A formation energy of −0.57 eV/atom, to within 0.04 eV/atom, is sought among 11 crystals of space group I-4m2 that contain nitrogen. One candidate at a time is calculated with PBE in VASP.

For each candidate, the volume per atom from earlier calculations is given in the table below.

| candidate | volume per atom (Å³) |
|---|---|
| YSc2GaN4 | 12.13 |
| TiMnN | 11.64 |
| In3Sb2N | 28.32 |
| YAl2Ga4AsN8 | 12.76 |
| Al2GaP2N | 16.74 |
| Al2InP2N | 18.15 |
| YScAl2Ga4N8 | 12.61 |
| YSc2AlN4 | 11.82 |
| La3Si2N3O4 | 12.03 |
| ScAl2Ga4AsN8 | 12.34 |
| YSc2InN4 | 12.77 |

In earlier results for crystals of space group I-4m2 that contain nitrogen, the volume per atom and the formation energy mostly rise together: a larger volume per atom is accompanied by a higher formation energy. The choice of candidates follows this trend.

For La3Si2N3O4, the first candidate, a formation energy of −2.20 eV/atom is calculated.

As the value lies below the target, In3Sb2N is selected, having a larger volume per atom of 28.32 Å³. It gives 0.22 eV/atom.

As the value lies above the target, Al2GaP2N is selected, having a smaller volume per atom of 16.74 Å³. It gives −0.59 eV/atom.

This is the crystal that was sought, and the search ends after three runs.